A wanted effective electron mass within a set of crystals of four elements

Which of these 12 crystals of four elements has an effective electron mass of 0.145 mₑ, within 0.010 mₑ? We calculate the effective electron mass with PBEsol in VASP, one candidate at a time. Before starting, it helps to look at what is already known. The band gap of each candidate has been calculated before and is given below.

\begin{tabular}{lrr}
\hline
candidate & structure & band gap (eV) \\
\hline
NaMgHBr2 & Pmmm & 3.5 \\
V2GaBiO8 & P-1 & 1.7 \\
CaMg7O2F12 & Pm & 5.0 \\
LaTaSn2O6 & R-3 & 2.3 \\
Ba2TiPbO6 & Pmm2 & 0.4 \\
HfSi2GeO8 & C2/m & 3.2 \\
Zr2SiGe3N8 & Cm & 1.1 \\
Ge2PbTe2Se & P1 & 0.5 \\
Sr2ZrGeO6 & Amm2 & 2.3 \\
MgAlNO & Pmc2\_1 & 2.7 \\
Al3GaIn3P7 & R3m & 0.9 \\
AlInAu2S4 & P222\_1 & 0.6 \\
\hline
\end{tabular}

Among crystals of four elements, a larger band gap has mostly gone with a larger effective electron mass in earlier results. This tells us where to look first.

1. We start with Zr2SiGe3N8. Its effective electron mass is 0.175 mₑ.
2. To bring the result down, we pick a crystal with a smaller band gap, namely Al3GaIn3P7 at 0.9 eV. The calculation gives 0.144 mₑ.

This crystal is the one we were looking for, since its result lies within the tolerance of the target.